## CsAuCl3 (I4/mmm): volume per atom controlled by strain along [001] under uniaxial stress

The aim was to find the strain along [001] under uniaxial stress for which the volume per atom of CsAuCl3 (I4/mmm) equals 30.52 Å³ within 0.03 Å³. All runs used MACE-MPA-0+D3(BJ) in MACE 0.3.16. Calculations are available only at the following settings: 0, +0.8, +1.6 and +2.4 %.

The search started at +2.4 % with a result of 30.96 Å³.

Because stretching a crystal usually gives it more volume, a value that is too high indicates on which side the target lies. The next run was therefore made at +0.8 % and yielded 30.52 Å³. The result is within the tolerance, so no further runs were required.